We look for the share of Pd replaced by Ru at which Ni2Pd3PtSi3 (Amm2) has a volume per atom of 12.872 Å³, within 0.030 Å³. All runs use PBEsol in Quantum ESPRESSO 7.5. Runs are possible only at 0, 33.3, 66.7 and 100 %.

We start at 66.7 % and obtain 12.646 Å³.

This is too low, and one run does not show which way to go, so a second run follows at 100 %. It gives 12.418 Å³.

A linear estimate from the last two runs puts the target near 34 %. We run at 33.3 %, the closest available setting, and get 12.876 Å³.

This is within tolerance of the target, so the search ends.

Summary of all runs so far, in the order they were made:

```
share replaced (%),volume per atom (Å³)
66.7,12.646
100,12.418
33.3,12.876
```